For TiTa2NbN4 (R3m), the pressure is adjusted until the calculated volume per atom lies within 0.01 Å³ of 10.37 Å³. All runs use PBE in the unnamed code. Runs can be performed at 0, 2, 4, 6 and 8 GPa, and at no other setting.

Run 1: at 2 GPa, result 10.44 Å³. The current result is too high, and pressure lowers the volume per atom. The search therefore moves to 4 GPa. Result: 10.37 Å³. The tolerance is met, and no further runs are needed. The search took two runs.